## Finding a match for a given band gap in crystals of three elements

Which of these 13 crystals of three elements has a band gap of 6.4 eV, within 0.2 eV? We calculate the band gap one candidate at a time, using SCAN in VASP 6.6.1. The crystal structures were relaxed beforehand with PBEsol.

The mean atomic mass of each candidate is already known:

| candidate | structure | mean atomic mass (u) |
|---|---|---|
| LaAlO3 | cubic perovskite | 42.8 |
| WMoO5 | Amm2 | 51.4 |
| HfSnO4 | Pmmn | 60.2 |
| NiIrSi4 | R-3m | 60.5 |
| Si2CO6 | C222 | 18.2 |
| NaAgO | half-Heusler | 49.0 |
| Ag2PtH2 | Immm | 82.6 |
| HfNb3N4 | R-3m | 64.2 |
| SiGeO4 | C222_1 | 27.5 |
| NaScO2 | I4_1/amd | 25.0 |
| Ta2Mn2O7 | Fd-3m | 53.1 |
| Ga3InO6 | R3 | 42.0 |
| MnFePt6 | P4/mmm | 160.2 |

The choice follows a trend seen in earlier results. For crystals of three elements, those with a higher mean atomic mass mostly have a smaller band gap.

SiGeO4 is calculated first and gives 5.0 eV.

Too low. Next is a crystal with a lower mean atomic mass: Si2CO6, at 18.2 u. It gives 6.4 eV.

The target was 6.4 eV. This crystal meets it, so the search stops.